### Search over biaxial strain in the (001) plane for the target density of Cs2TeCl6 (Fm-3m)

We looked for the biaxial strain in the (001) plane at which the density of Cs2TeCl6 (Fm-3m) comes to 3.443 g/cm³, allowing a tolerance of 0.008 g/cm³. Each run used r2SCAN in the unnamed plane-wave code. Calculations are available only at the following settings: -2, -1, 0, +1 and +2 %.

The first run, at 0 %, gives 3.406 g/cm³. The value so far is too low. Since stretching a crystal usually lowers its density, the next setting to try is −2 %, which gives 3.485 g/cm³.

A straight line through the last two runs reaches the target at about −0.9 %. The nearest available setting is −1 %, which gives 3.444 g/cm³. With 3.444 g/cm³ at −1 %, the target of 3.443 g/cm³ is met. In total the search used three runs.